Biaxial strain in the (001) plane and the band gap of Al2SbAs (P-4m2)

The biaxial strain in the (001) plane required for Al2SbAs (P-4m2) to have a band gap of 1.06 eV, within a tolerance of 0.01 eV, is found through a series of G0W0@PBE calculations in ABINIT 10.8.3. The geometries used here come from an earlier relaxation with PBE. Calculations are available only at the settings -2, -1, 0, +1 and +2 %.

The opening run is made at 0 % and gives 1.12 eV. This value is too high, and a single run does not show which direction to take, so a second run is made at −2 %. It gives 1.16 eV. By a linear estimate through the last two points, the target lies at about +3.0 %. The next run therefore uses +2 % and gives 0.94 eV. With the target bracketed by 0 % and +2 %, the search continues at +1 %, where the result is 1.07 eV. This value lies within the tolerance of the target, so the search stops here. An interpolation between the runs gives about +1.08 % for a value of precisely 1.06 eV.